This memo tracks a search: for Zn2SeS (P3m1), what strain along [11-20] under uniaxial stress brings the uniaxial stress to 1.29 GPa within 0.10 GPa? Each run uses Stillinger-Weber in LAMMPS 22 Jul 2025. We can run the calculations at -1.5, -0.75, +0.75 and +1.5 % and at no other settings.

At +0.75 %, the first result is 0.57 GPa. So far the result is too low. We know that more stretching needs more tensile stress, so that points to +1.5 % as the next setting. It gives 1.25 GPa. That is inside the tolerance, so the search stops here after two runs.